Finding a set substitution energy among arsenic-doped crystals

This search covers 10 arsenic-doped crystals. The target substitution energy is 0.5 eV, within 0.1 eV. Candidates are calculated one after the other with MACE-MPA-0+D3(BJ) in MACE. For each candidate, earlier calculations provide the change in volume per atom. These values are listed below.

| candidate | crystal structure | defect | change in volume (%) |
|---|---|---|---|
| Ga3InS4 | P3m1 | As-doped, cell of 32 atoms | −0.34 |
| Sb2Te2Se | R-3m | As-doped, cell of 65 atoms | −0.51 |
| ZnS | R3m | As-doped, cell of 24 atoms | 1.09 |
| BiSbTe2Se | R3m | As-doped, cell of 35 atoms | −0.70 |
| Mg2GaCuSe4 | I-42m | As-doped, cell of 40 atoms | 0.17 |
| Zr2SN2 | P6_3/mmc | As-doped, cell of 30 atoms | 0.82 |
| ZnHgTeS | Pmm2 | As-doped, cell of 32 atoms | −1.45 |
| In3SbP2 | P3m1 | As-doped, cell of 24 atoms | 0.82 |
| La2O3 | P-3m1 | As-doped, cell of 30 atoms | 6.02 |
| Pt2Bi2O7 | Fd-3m | As-doped, cell of 44 atoms | −0.88 |

For arsenic-doped crystals, earlier results link change in volume per atom and substitution energy. A larger change in volume per atom mostly comes with a higher substitution energy. The choice below follows this.

First candidate: As-doped ZnS. Its substitution energy comes out at 2.3 eV. Too high. So the next candidate has a smaller change in volume per atom. This is As-doped Pt2Bi2O7, at −0.88 %. Result: 0.9 eV. A straight line through the last two results puts the target at a change in volume per atom of about −1.44 %. Of the candidates left, As-doped ZnHgTeS comes nearest with −1.45 %, and it gives 0.5 eV. It meets the target of 0.5 eV within the tolerance. The search stops after three runs.